### Searching among germanium-doped crystals for a crystal with a chosen maximum gap near the Fermi level

Which of 12 germanium-doped crystals has a maximum gap near the Fermi level of 0.909 eV, to within 0.100 eV? The maximum gap near the Fermi level is calculated for one candidate after another with r2SCAN+D3(BJ) in the unnamed code. From earlier calculations, distance to the site's neighbours is already known for each candidate:

```
candidate    crystal structure                                                                defect  mean distance to neighbours (Å)
GaP                       R-3m                                            Ge-doped, cell of 52 atoms                            2.393
Sb2S3                     Pnma                                            Ge-doped, cell of 40 atoms                            2.298
GaCd2AgTe4               I-42m                                            Ge-doped, cell of 32 atoms                            2.734
SiC                     P6_3mc                                            Ge-doped, cell of 48 atoms                            2.136
Al2In2Sb3As                 Pm                                            Ge-doped, cell of 32 atoms                            2.539
YSc2InN4                 I-4m2  Ge-doped, −0.75% biaxial strain in the (001) plane, cell of 40 atoms                            2.283
Bi2O3                     P31c                                            Ge-doped, cell of 40 atoms                            1.802
GaIn2Se3                    P1                                            Ge-doped, cell of 36 atoms                            2.582
CdCu2SiS4               Pmn2_1                                            Ge-doped, cell of 32 atoms                            2.231
SiS2                    P2_1/c                                            Ge-doped, cell of 36 atoms                            2.221
LiNbO3                     R3c                                            Ge-doped, cell of 40 atoms                            1.908
CdSiAs2                  I-42d                                            Ge-doped, cell of 32 atoms                            2.502
```

For germanium-doped crystals, earlier results indicate that maximum gap near the Fermi level mostly falls where distance to the site's neighbours is larger. The search uses this to pick candidates.

A first calculation on Ge-doped CdCu2SiS4 yields 1.325 eV. Too high. Next is Ge-doped Sb2S3, whose distance to the site's neighbours of 2.298 Å is larger, with a result of 0.775 eV. Next, Ge-doped YSc2InN4 is chosen, since its distance to the site's neighbours of 2.283 Å lies nearest to the 2.282 Å given by a straight line through the last two results. It gives 0.845 eV. With this result the crystal that was looked for has been found.